The band gap of crystals that contain tellurium: a search for a given value

To identify which of 11 crystals that contain tellurium reaches a band gap of 1.317 eV within 0.100 eV, the band gap is calculated candidate by candidate with r2SCAN as implemented in GPAW.

The mean nearest-neighbour distance of each candidate, known from earlier calculations, is listed in the following table.

| candidate | mean nearest-neighbour distance (Å) |
|---|---|
| SrGeTeO6 (P312) | 1.977 |
| Sn3TeSeS (P3m1) | 2.900 |
| Mg2TeS (I-42d) | 2.553 |
| ZnCd2Te2Se (P3m1) | 2.654 |
| ZnCdTe2 (I-42d) | 2.691 |
| Mg2GaCuTe4 (I-42m) | 2.662 |
| ZnPbTeSe (R3m) | 2.646 |
| ZnCd2Te3 (Imm2) | 2.705 |
| Cd3PbTe4 (Pm-3m) | 3.092 |
| Ge4Te3Se (C2/m) | 2.898 |
| NaGaTe2 (I4/mcm) | 2.840 |

The choice of candidates was guided by earlier results for crystals that contain tellurium, according to which those with a larger mean nearest-neighbour distance mostly show a smaller band gap.

The first candidate is ZnCdTe2, for which a band gap of 1.452 eV is obtained.

The result lies above the target. Accordingly, NaGaTe2, whose mean nearest-neighbour distance of 2.840 Å is larger, is calculated next and gives 0.564 eV.

A straight line through the last two results places the target at a mean nearest-neighbour distance of about 2.714 Å. Of the remaining candidates, ZnCd2Te3 comes nearest (2.705 Å) and gives 1.306 eV.

This crystal meets the target within the tolerance and is thus the one being looked for.